# Finding the strain along [001] under uniaxial stress at which ScAlN2 (Cm) reaches a wanted band gap

We look for the strain along [001] under uniaxial stress at which ScAlN2 (Cm) has a band gap of 2.46 eV (to within 0.05 eV), using r2SCAN in VASP. Runs can be performed at -3, -1.5, 0, +1.5 and +3 %, but not at any intermediate setting.

A first run at 0 % gives 3.07 eV. That is above the target. A second run, at −3 %, gives 2.48 eV and shows the direction. This lies within the tolerance, which completes the search.